Calculations with PBE in GPAW 26.7.0 were made to find at which biaxial strain in the (001) plane the volume per atom of YNbSi2O8 (I-4) would come to 10.22 Å³, with a tolerance of 0.02 Å³. Calculations could be performed at -3.6, -2.4, -1.2 and 0 %, and at these settings alone.

The value obtained in the first run, at −2.4 %, was 9.98 Å³.

The value obtained so far was too low. Since stretching a crystal usually gives it more volume, the next run used 0 %, which gave 10.21 Å³.

This lay within the tolerance of the target, and the search ended there after two runs.